Exercise: at which pressure does the shortest interatomic distance of Se (P3_121) reach 2.380 Å, within 0.002 Å? We answer this with calculations using r2SCAN in the unnamed plane-wave code. The runs can be done at 0, 0.7, 4.5, 7.5, 15 and 30 GPa. No other settings are possible.

We start at 4.5 GPa. The result is 2.402 Å. Too high. With one point we cannot tell which way to move. So we try 15 GPa. The result is 2.422 Å. Fit a straight line to the last two points. The target falls at about −7.05 GPa. So the next run is at 0 GPa. It gives 2.373 Å. A linear estimate from the last two runs gives about 2.14 GPa. The nearest available setting is 0.7 GPa. There we get 2.380 Å. That is within the tolerance, and no further run is needed.